This section looks for a band gap of 2.124 eV, to within 0.200 eV, among 10 films with (100) faces. The band gap of each candidate is computed separately with PBEsol in VASP 6.6.1. The table below lists the mean nearest-neighbour distance of each candidate from earlier calculations.

```
candidate	crystal structure	film	mean nearest-neighbour distance (Å)
Pd2SiGe(100)	Pmn2_1	5.2 Å	2.408
Nb3MoCN2(100)	I4mm	10.9 Å	2.094
CoNi3(100)	I4/mmm	5.2 Å	2.411
YSc2In3N6(100)	C2/m	20.9 Å	2.264
NaInTeSe(100)	C2/m	12.0 Å	2.798
MgZnCdO3(100)	Imm2	5.0 Å	1.954
Sr2ScVO6(100)	I4/m	5.5 Å	1.931
SiO2(100)	I4_1/amd	7.0 Å	1.701
Ga3As2P(100)	Pmn2_1	7.9 Å	2.384
Al2O3(100)	C2/m	5.7 Å	1.789
```

For films with (100) faces, earlier results indicate that the band gap is mostly smaller where the mean nearest-neighbour distance is larger. The choice of candidates follows this. We start with NaInTeSe(100), which gives 1.603 eV. The result falls short of the target. The next candidate therefore has a smaller mean nearest-neighbour distance: CoNi3(100) (2.411 Å), which gives 0.000 eV. Against the rule of thumb, the value for CoNi3(100) departs from the target. The mean nearest-neighbour distance is therefore only a partial guide, and the search continues. Being below the target, this calls for a smaller mean nearest-neighbour distance. MgZnCdO3(100), at 1.954 Å, gives 1.153 eV. This lies below the target. With its smaller mean nearest-neighbour distance of 1.701 Å, SiO2(100) is calculated next and gives 4.346 eV. From a straight line through the two latest results, the target corresponds to a mean nearest-neighbour distance of roughly 1.877 Å. Among the remaining crystals, Sr2ScVO6(100) (1.931 Å) is closest. Its result is 2.055 eV. This crystal satisfies the tolerance and is the one looked for, and the search concludes after five runs.